# Search over pressure for a specified mean nearest-neighbour distance of Zn2Hg2TeSe3 (Pm)

At what pressure does Zn2Hg2TeSe3 (Pm) have a mean nearest-neighbour distance of 2.50 Å, within 0.01 Å? This is determined by calculation, using Stillinger-Weber in LAMMPS. The settings that can be calculated are 0, 2, 4 and 6 GPa. Values in between cannot be run.

The initial run was made at 0 GPa and gave 2.54 Å. Because pressure usually brings the atoms closer together, a value that is too high points towards 2 GPa. That setting is run next and yields 2.52 Å. The last two runs, joined by a straight line, point to about 4.0 GPa. The run at 4 GPa, the nearest available, gives 2.49 Å. This meets the target of 2.50 Å within tolerance. The search is complete after three runs.